This section describes a search for the biaxial strain in its plane that brings the minimum direct gap of Sb4Se3S3 (single layer) to 1.199 eV, with a tolerance of 0.010 eV. All runs use SCAN in VASP 6.6.1. Prior to these calculations, all structures were relaxed with r2SCAN. Runs are restricted to the settings 0, +1, +2 and +4 %.

A first calculation at 0 % yields 1.409 eV. With the first run made at a limit of the range and its value too high, settings on only one side are left for consideration. +2 % is selected next. The result is 1.337 eV. Since the last change brought the value closer but not yet to the target, a run at +4 %, beyond the previous setting, is carried out and yields 1.193 eV. This is within the tolerance around the target of 1.199 eV, and the search is ended after three runs.